The aim is to find the thickness of a film with (11-20) faces at which the ionisation energy of Zn2SeS (P3m1) reaches 6.62 eV, within 0.02 eV. This is determined by a series of HSE06@PBE calculations in GPAW. The calculations were performed on structures that had been relaxed with PBE beforehand. Calculations are available only at the following settings: 3.9, 5.9, 7.9 and 9.9 Å.

The first run, at 5.9 Å, gives 6.80 eV. The result lies above the target. To establish which way to proceed, the calculation is repeated at 9.9 Å, with the result 6.61 eV. The target of 6.62 eV is thereby met within the tolerance, and the search stops here.